Finding the pressure that gives Zr2AuBiO6 (P4/mmm) the wanted volume per atom

For Zr2AuBiO6 (P4/mmm), I'm looking for the pressure that gives a volume per atom of 13.783 Å³ ± 0.020 Å³, using PBE in Quantum ESPRESSO. The runs are limited to the following settings: 0, 1.5, 3 and 6 GPa.

Run 1 at 0 GPa comes out at 14.048 Å³.

The value so far is too high. Since pressure lowers the volume per atom, the next run goes to 3 GPa, which gives 13.788 Å³.

Good enough. The search ends here, after two runs in total.